This section records a search for the pressure at which the lattice parameter c of Hf2S (P6_3/mmc) equals 11.7278 Å to within 0.0100 Å. All runs used PBE in CP2K 2026.2. The answer has to come from runs at 0, 4, 8 and 12 GPa, as I cannot run at any other setting.

My first run was at 0 GPa, and the result is 11.7987 Å. So far the value is too high. Since pressure usually shortens the lattice parameters, I moved to 8 GPa, which gives 11.6522 Å. A straight line through the two latest runs points to about 3.9 GPa. The nearest available setting is 4 GPa, where I obtained 11.7210 Å. With this result the search is finished, after three runs in total.

For reference, I give every run in the table below, in the order of calculation.

```
pressure (GPa)	c (Å)
0	11.7987
8	11.6522
4	11.7210
```